**Finding the biaxial strain in the (010) plane that gives NbV (Cmmm) a target minimum optical phonon frequency**

We look for the biaxial strain in the (010) plane at which NbV (Cmmm) has a minimum optical phonon frequency of 177.1 cm⁻¹, within 1.0 cm⁻¹, and run MACE-MPA-0 calculations in MACE to find it. The data set contains runs at -2.4, -1.2, 0, +1.2 and +2.4 % only.

The first run, at 0 %, gives 165.9 cm⁻¹. Since the value is too low and one run gives no direction, the next run goes to -1.2 %. It returns 172.4 cm⁻¹. A linear estimate from the last two runs puts the target near -2.1 %. We run at -2.4 %, the closest setting available, and obtain 177.0 cm⁻¹. That matches the target of 177.1 cm⁻¹ within the tolerance, and the search ends after three runs.